I wanted to find the biaxial strain in the (0001) plane at which WMoSeS3 (P3m1) has a mean nearest-neighbour distance of 2.4086 Å (tolerance 0.0010 Å), so I ran the unnamed code with PBE+D3(BJ) at several settings. Any run I do has to be at one of -4.5, -3, -1.5 and 0 %, as no other settings are possible.

The first calculation was at 0 %. It came out at 2.4261 Å.

The value so far was too high. Since stretching a crystal usually moves its atoms apart, I knew which side to go to, and the next run at −3 % gave 2.4080 Å. Close enough to the target, so I stopped here.